Goal: a Fermi velocity of 3.44 ×10⁵ m/s, within 0.30 ×10⁵ m/s, among 12 crystals that contain gold. Candidates are run singly with PBEsol in VASP.

The mean nearest-neighbour distance of each candidate is known from earlier calculations and is listed below.

| candidate | structure | mean nearest-neighbour distance (Å) |
|---|---|---|
| Ag3Au | Pmm2 | 2.842 |
| InAu2Pd | P3m1 | 2.755 |
| AuPt | WC type | 2.783 |
| InAuO2 | R-3m | 2.072 |
| InAuP2 | R3m | 2.431 |
| AlAuSe2 | R3m | 2.438 |
| LiGa2Au | Heusler | 2.725 |
| AgAu | NiAs type | 2.728 |
| Cd2AgAu | Heusler | 2.870 |
| FeNi2Au | R-3m | 2.488 |
| ZnNiAuPd | F-43m | 2.611 |
| AuGe2 | fluorite | 2.684 |

Among crystals that contain gold, a larger mean nearest-neighbour distance has mostly gone with a higher Fermi velocity in earlier results. The search uses this to choose candidates. First run: AuPt, giving 7.21 ×10⁵ m/s. The value is too high. ZnNiAuPd, whose mean nearest-neighbour distance is smaller at 2.611 Å, gives 4.96 ×10⁵ m/s. The last two results, joined by a straight line, point to a mean nearest-neighbour distance of about 2.495 Å. Next is FeNi2Au (2.488 Å): 3.67 ×10⁵ m/s. The target is met within the tolerance, and this crystal ends the search.